Selecting a crystal by its volume per atom from among crystals that contain caesium

The task is to find, among 10 crystals that contain caesium, a crystal with a volume per atom of 39.747 Å³, within 0.900 Å³. Candidates are calculated one after another with rSCAN in GPAW.

The following table gives the known mean atomic mass of every candidate.

| candidate | mean atomic mass (u) |
|---|---|
| CsCl (rock salt) | 84 |
| CsCdF3 (cubic perovskite) | 60 |
| Cs2IF (P4/mbm) | 103 |
| CsLaNi4As4 (C2/m) | 81 |
| CsH (rock salt) | 67 |
| CsF (rock salt) | 76 |
| CsLaCl4 (R-3m) | 69 |
| CsYNi4As4 (C2/m) | 76 |
| CsLiSe (P4/nmm) | 73 |
| CsBr (CsCl type) | 106 |

In earlier results for crystals that contain caesium, the mean atomic mass and the volume per atom mostly rise together: a higher mean atomic mass goes with a larger volume per atom. This is used to select the next candidate. The search opens with CsYNi4As4. Its volume per atom is 20.754 Å³. The value is below the target, which points to a higher mean atomic mass. Accordingly, CsBr (mean atomic mass 106 u) is calculated and gives 40.285 Å³. With this value the target of 39.747 Å³ is met within the tolerance, and this crystal is taken as the one sought.